Search among crystals of space group P4/nmm for a wanted elastic constant C33

The task was to find which of 14 crystals of space group P4/nmm had an elastic constant C33 of 126.17 GPa, within 7.00 GPa. The elastic constant C33 was calculated with PET-OMat-S in UPET 0.3.1 for one candidate at a time.

The table below gives the mean nearest-neighbour distance for each candidate, taken from calculations made earlier.

```
candidate,mean nearest-neighbour distance (Å)
KMgBi,3.2577
LaVBN,1.9773
RbLiSe,2.9442
ScTiSi,2.7330
YTiGa,2.8568
NiPd,2.5260
SmBiTe,3.2068
KMgAs,2.9908
ZrAgGe2,2.7878
SrCoAgAs2,2.6238
NbSiBi,2.7601
ThBiTe,3.2610
KMgSb,3.1797
NaHgSb,3.0933
```

Among crystals of space group P4/nmm, earlier results indicated that the elastic constant C33 was mostly lower where the mean nearest-neighbour distance was larger. The search was guided by this.

First, SmBiTe was calculated, giving an elastic constant C33 of 82.74 GPa.

Because the last result was too low, RbLiSe, with a smaller mean nearest-neighbour distance of 2.9442 Å, was calculated next and gave 30.18 GPa.

Against expectation from the rule of thumb, the value for RbLiSe moved away from the target, so other factors besides mean nearest-neighbour distance played a part. The search was continued. Since the value was too low, the next candidate had a smaller mean nearest-neighbour distance. This was NiPd, with a mean nearest-neighbour distance of 2.5260 Å, and it gave 207.08 GPa.

A linear estimate from the last two results placed the target near a mean nearest-neighbour distance of 2.7173 Å. The closest remaining candidate was ScTiSi (2.7330 Å), which gave 204.57 GPa.

That was too high, so a crystal with a larger mean nearest-neighbour distance came next: YTiGa, whose mean nearest-neighbour distance was 2.8568 Å. It gave 109.86 GPa.

A linear estimate based on the last two results gave a mean nearest-neighbour distance of about 2.8355 Å. ZrAgGe2, with 2.7878 Å, came nearest of the candidates left and gave 130.45 GPa.

With this result close enough to 126.17 GPa, the search among the crystals was complete.